Screening of films with (11-20) faces for a target ionisation energy

Target: an ionisation energy of 6.43 eV, within 0.10 eV, among 14 films with (11-20) faces. Each candidate is calculated separately with PBE0@PBE in GPAW. All structures had been relaxed with PBEsol before these calculations. The band gap of each candidate, known from earlier calculations, is listed below.

| candidate | crystal structure | film | band gap (eV) |
|---|---|---|---|
| Ba2HF3(11-20) | R3m | 8.7 Å | 4.8 |
| Sr2SO(11-20) | R-3m | 5.9 Å | 3.3 |
| Li2TaNbO6(11-20) | R-3 | 10.3 Å | 5.8 |
| Cd2SeS(11-20) | P3m1 | 6.3 Å | 3.5 |
| Si(11-20) | P6_3/mmc | 3.8 Å, H-capped | 4.5 |
| Al2GaAs2P(11-20) | P3m1 | 5.9 Å | 1.6 |
| Cd2TeSe(11-20) | P3m1 | 4.4 Å | 3.7 |
| LiTaO3(11-20) | R3c | 5.1 Å | 6.4 |
| YAlN2(11-20) | P3m1 | 8.6 Å | 3.5 |
| Si3Ge(11-20) | R3m | 5.8 Å, H-capped | 2.8 |
| Zn2PI(11-20) | P3m1 | 6.0 Å | 3.6 |
| MgGeN2(11-20) | P3m1 | 16.0 Å | 2.5 |
| AlGaB2N4(11-20) | P3m1 | 5.7 Å | 4.1 |
| CdZnS2(11-20) | P3m1 | 5.9 Å | 4.1 |

Trend for films with (11-20) faces from earlier results: larger band gap, mostly higher ionisation energy. The search follows this trend.

The search begins with CdZnS2(11-20), for which the calculated ionisation energy is 7.22 eV.

This is too high, so a crystal with a smaller band gap is next: Sr2SO(11-20), with a band gap of 3.3 eV. It gives 5.06 eV.

The straight line through the two latest results reaches the target near a band gap of 3.8 eV. The nearest candidate left is Cd2TeSe(11-20), at 3.7 eV, which gives 6.59 eV.

From the last two results, a linear estimate places the target at a band gap of about 3.7 eV. The candidate nearest to this is Zn2PI(11-20), with a band gap of 3.6 eV. It gives 6.48 eV.

The search is complete after four runs: Zn2PI(11-20) gives 6.48 eV.